At which thickness of a hydrogen-capped film with (001) faces does the band gap of SiGe (Pmma) come to 0.70 eV, within 0.04 eV? This is answered by LDA calculations carried out in Quantum ESPRESSO. Only 5.5, 11, 16.5 and 22 Å are supported as settings for new runs.

The calculation at 22 Å yields 0.56 eV. A result below the target was obtained at the very first setting, which lay at one end of the range. Only one direction was therefore left open, and 11 Å was run next, giving 0.97 eV. The results at 11 Å and 22 Å bracket the target. The next run, at 16.5 Å, gives 0.67 eV. Since the target is reached within the tolerance, the search is complete.

Listed below are all of the runs mentioned, in the order in which they were performed.

```
thickness (Å)	band gap (eV)
22	0.56
11	0.97
16.5	0.67
```